Adjusting thickness of a film with (11-20) faces to obtain a given band gap for Zn2CdSe2S (P3m1)

The aim is to find, by calculation with PBEsol in the unnamed code, the thickness of a film with (11-20) faces for which the band gap of Zn2CdSe2S (P3m1) equals 1.807 eV within 0.030 eV. Calculations are available at 4, 6, 8.1 and 10.1 Å and at no other settings.

At 6 Å, the starting point, the result is 1.853 eV.

This is too high. Since a single run does not show in which direction to move, a second run is made at 10.1 Å. It gives 1.669 eV.

The runs at 6 Å and 10.1 Å fall on either side of the target. Accordingly, the next run is placed at 8.1 Å, and it yields 1.790 eV.

This lies within the tolerance of the target, and the search ends after three runs.